Which of 12 crystals of four elements has an isotopically pure lattice thermal conductivity at 300 K of 10.8 W/(m K) within 0.6 W/(m K) is determined by r2SCAN calculations in the unnamed plane-wave code, one candidate at a time.

The candidates, with their known mean atomic mass:

```
candidate    structure  mean atomic mass (u)
Zn3Hg3Se2S4       P3m1                 90.34
Zn2Cd2Te3Se       P3m1                102.17
Al2Ga4As3P3       P3m1                 54.21
Cd5Te2Se2S         R3m                100.73
GaIn4Bi2P3        Imm2                103.99
Zn3HgSeS3         P3m1                 71.49
InGaZnO4          Imma                 44.85
CuGeAsTe           R3m                 84.67
In3SbAsP          P3m1                 95.35
Zn3CdSeS3         P3m1                 60.46
MgZnCd2O4         Amm2                 47.31
TlAgHg2Te4       I-42m                152.98
```

For crystals of four elements, earlier results show that a higher mean atomic mass mostly goes with a lower isotopically pure lattice thermal conductivity at 300 K, and the choice of candidates follows this.

We start with MgZnCd2O4, which gives 16.5 W/(m K). The result is too high. Next is Zn3CdSeS3, whose mean atomic mass is higher (60.46 u), giving 10.7 W/(m K). The search ends with Zn3CdSeS3, whose value of 10.7 W/(m K) meets the target, after two runs.